Finding the pressure that gives Ni2CuSn (F-43m) a prescribed mean nearest-neighbour distance

At what pressure does the mean nearest-neighbour distance of Ni2CuSn (F-43m) come to 2.579 Å? A result within 0.002 Å is accepted, and each run is made with PET-OMat-S in UPET. Calculations can be carried out at the following settings only: 0, 2, 4, 6 and 8 GPa.

First, the calculation is carried out at 4 GPa. The result is 2.569 Å. The next setting is fixed by the observation that pressure usually brings the atoms closer together. As the present value is too low, the run is made at 2 GPa. It gives 2.579 Å. The target of 2.579 Å is thus met within the tolerance, and the search is complete after two runs.